This section looks for a minimum direct gap of 4.67 eV, to within 0.10 eV, among 12 crystals that contain gallium. The minimum direct gap of each candidate is computed separately with HSE06@PBE in GPAW. The geometries were taken from an earlier relaxation with PBEsol. Each candidate's mean atomic mass is known beforehand and is given here.

| candidate | structure | mean atomic mass (u) |
|---|---|---|
| AlGa3P4 | Amm2 | 45.01 |
| Y6AlGaN8 | P3m1 | 46.39 |
| Ga2HgSe4 | I-4 | 93.70 |
| Ga4AsP3 | P-43m | 55.84 |
| GaHO2 | Pnma | 25.68 |
| AlGaO3 | R3m | 28.94 |
| CaLiGaP2 | I-4m2 | 35.74 |
| LaAl2Ga5O12 | R3 | 36.67 |
| GaInS3 | R32 | 56.14 |
| GaN | wurtzite | 41.87 |
| AlGa3P4 | Cm | 45.01 |
| AlGa5Sb6 | P3m1 | 92.18 |

Among crystals that contain gallium, a higher mean atomic mass has mostly gone with a smaller minimum direct gap in earlier results, and the search uses this as a guide.

A first calculation for AlGa3P4 (Cm) gives 2.25 eV.

This is too low, so a crystal with a lower mean atomic mass is next: GaHO2, with a mean atomic mass of 25.68 u. It gives 5.38 eV.

From a straight line through the two latest results, the target corresponds to a mean atomic mass of roughly 30.06 u. Among the remaining crystals, AlGaO3 (28.94 u) is closest. Its result is 4.68 eV.

This crystal satisfies the tolerance and is the one looked for, and the search concludes after three runs.